This entry documents a search among 11 crystals of space group P-62m that contain nitrogen for a formation energy of -0.2687 eV/atom (tolerance 0.0300 eV/atom), evaluating candidates individually with r2SCAN in VASP.

Earlier calculations give the following values of mean nearest-neighbour distance for the candidates.

```json
[
  {"candidate": "W6P5N", "mean nearest-neighbour distance (Å)": 2.379},
  {"candidate": "TaNb5C3N3", "mean nearest-neighbour distance (Å)": 2.192},
  {"candidate": "Ta2RuN3", "mean nearest-neighbour distance (Å)": 2.067},
  {"candidate": "TaNb5N6", "mean nearest-neighbour distance (Å)": 2.203},
  {"candidate": "Hf3W2MoN6", "mean nearest-neighbour distance (Å)": 2.179},
  {"candidate": "Ta5VN6", "mean nearest-neighbour distance (Å)": 2.046},
  {"candidate": "Ba2H3NO6", "mean nearest-neighbour distance (Å)": 1.369},
  {"candidate": "Ta5NbN6", "mean nearest-neighbour distance (Å)": 2.087},
  {"candidate": "Sr2H3NO6", "mean nearest-neighbour distance (Å)": 1.341},
  {"candidate": "Ca2H3NO6", "mean nearest-neighbour distance (Å)": 1.317},
  {"candidate": "HfTa5N6", "mean nearest-neighbour distance (Å)": 2.101}
]
```

In earlier results for crystals of space group P-62m that contain nitrogen, the formation energy was mostly higher when the mean nearest-neighbour distance was larger. This tendency is used to select among the candidates.

1. For TaNb5N6, the first crystal calculated, the formation energy is -1.3439 eV/atom.
2. Too low, so the search moves to a larger mean nearest-neighbour distance. W6P5N, with 2.379 Å, gives -0.2555 eV/atom.

W6P5N gives -0.2555 eV/atom, which meets the target of -0.2687 eV/atom, after two runs.